This page records a search among 11 crystals that contain tungsten for a density of 13.9 g/cm³, with a tolerance of 0.4 g/cm³. Each candidate is calculated in turn with PBE in the unnamed code.

The mean atomic mass of all candidates is already available, as shown in the following table.

```
candidate  structure  mean atomic mass (u)
AlW2        P4_2/mnm                   132
AlCo8W3          R3m                    87
WSe3            Pbca                   105
TaW2MoN4        P3m1                    88
TaWSiC           R3m                   101
ZrWSi2Ge2       Amm2                    79
WMoSi2Ge2         Cm                    80
HfW3O8          C2/m                    72
WO3           P4/nmm                    58
TiCo2WO8        Amm2                    40
Ni3W2Si     P6_3/mmc                    95
```

For crystals that contain tungsten, previous results suggest that the density is usually higher when the mean atomic mass is higher. This steers the search.

For ZrWSi2Ge2, the first candidate, the calculated density is 8.3 g/cm³.

This is below the target, so we move to a crystal with a higher mean atomic mass, namely AlW2 (132 u), which gives 14.2 g/cm³.

This crystal is the one sought, which ends the search after two runs.